**Screening point defects in crystals that contain sulfur for a desired change in volume per atom**

Which of 10 point defects in crystals that contain sulfur has a change in volume per atom of 1.15 %, within a tolerance of 0.08 %? To answer this, the change in volume per atom of individual candidates is calculated in turn with PET-OMat-S in UPET.

The following table lists the distance to the site's neighbours of the candidates, taken from earlier calculations.

```
candidate   crystal structure                      defect  mean distance to neighbours (Å)
Zn5SeS4                   R3m  Ga-doped, cell of 40 atoms                            2.411
TiSn3S8                  R-3m                     6.25% I                            3.029
ZnS               zinc blende  Si-doped, cell of 32 atoms                            2.416
MgCdSeS                  Pmm2  Br-doped, cell of 32 atoms                            2.849
Ga2Cu2SeS3                 C2                    12.5% Pd                            2.426
CdNiS2                   P3m1                    11.1% Ga                            2.317
Hf2SN2                  P-3m1                     16.7% C                            2.155
Zn2CdHgS4                 R3m  Se-doped, cell of 32 atoms                            2.587
Zr3HfSi4S4               I4mm  Se-doped, cell of 24 atoms                            2.752
ScAl2InS6                  R3                    12.5% Hg                            2.853
```

For point defects in crystals that contain sulfur, previous results suggest that the distance to the site's neighbours and the change in volume per atom tend to rise together: those with a larger distance to the site's neighbours mostly have a larger change in volume per atom. This serves as a guide in the present search.

The calculation for Ga2Cu2SeS3 with 12.5% Pd, taken first, gives 0.82 %. The result is below the target, which points to a crystal with a larger distance to the site's neighbours. For Se-doped Zn2CdHgS4, with a distance to the site's neighbours of 2.587 Å, the value obtained is 0.92 %. Drawing a straight line through the two most recent results, the target corresponds to a distance to the site's neighbours of roughly 2.957 Å. Among the candidates left, TiSn3S8 with 6.25% I, with 3.029 Å, lies closest, and its calculation gives 4.01 %. The result is above the target, which points to a crystal with a smaller distance to the site's neighbours. For Se-doped Zr3HfSi4S4, with a distance to the site's neighbours of 2.752 Å, the value obtained is 1.11 %. The deviation from the target lies within the tolerance. This crystal is accordingly the one sought, found after four runs.